Crystals that contain tantalum: selection by density of states near the Fermi level

The search covers 15 crystals that contain tantalum, with the goal of a density of states near the Fermi level of 0.392 states/eV per atom to within 0.040 states/eV per atom. Candidates are calculated one by one with PBE as implemented in SIESTA. Structural relaxation was done separately, with PBEsol, before the properties were calculated.

Each candidate's mean atomic mass is known beforehand and appears in the following table.

| candidate | mean atomic mass (u) |
|---|---|
| Ta3W (P4/mmm) | 181.67 |
| TaWCN (R3m) | 97.70 |
| TiTaCo6 (P-6m2) | 72.80 |
| Ta3NbSi4 (Pmm2) | 93.51 |
| TaCr3CN3 (P3m1) | 48.87 |
| HfTa2Si6 (C222) | 78.77 |
| ZrTaCN (R3m) | 74.55 |
| Ti2Ta3Si2C3 (R3m) | 73.08 |
| HfTa (R-3m) | 179.72 |
| Ta6AgAu (Pm-3) | 173.82 |
| TaNbRu2 (P4/mmm) | 119.00 |
| TaNb2VN4 (P4/mmm) | 59.22 |
| TaAl3 (I4/mmm) | 65.47 |
| TaSi4C5 (P3m1) | 35.33 |
| TaNbW2 (P4/mmm) | 160.38 |

In earlier results for crystals that contain tantalum, those with a higher mean atomic mass mostly had a higher density of states near the Fermi level. The search relies on this trend when choosing candidates.

Starting with TaNbW2, the search obtains a density of states near the Fermi level of 0.646 states/eV per atom.

The value exceeds the target. The next choice is TaNbRu2, which has a lower mean atomic mass of 119.00 u, and the calculation gives 0.876 states/eV per atom.

The value for TaNbRu2 runs against the expected trend and lies further from the target. Other factors besides the mean atomic mass play a part, and the search continues. Because the last result is too high, the search moves to a crystal with a lower mean atomic mass, namely TaNb2VN4 (59.22 u). The result is 0.525 states/eV per atom.

A linear estimate from the last two results suggests a mean atomic mass of roughly 36.57 u. The closest remaining candidate is TaSi4C5 (35.33 u), which yields 0.265 states/eV per atom.

A straight line fitted to the previous two results reaches the target at a mean atomic mass of about 47.00 u. Of those not yet calculated, TaCr3CN3 (48.87 u) comes nearest and yields 0.403 states/eV per atom.

This crystal meets the target of 0.392 states/eV per atom within the tolerance, and the search ends after five runs.